The aim is the volume per atom at which MoS (zinc blende) has a band gap of 1.8 eV (tolerance 0.1 eV). Runs were done with PBE in the unnamed plane-wave code. There are no runs outside 18.975, 26.346, 27.4 and 31.089 Å³, so intermediate settings cannot be checked.

A first run at 26.346 Å³ yields 1.3 eV. That is too low, and one run does not show which direction helps, so I ran 27.4 Å³ as well: 1.5 eV.

That step went the right way but not far enough, so next is 31.089 Å³: 1.8 eV. This meets the target within the tolerance. Total: three runs.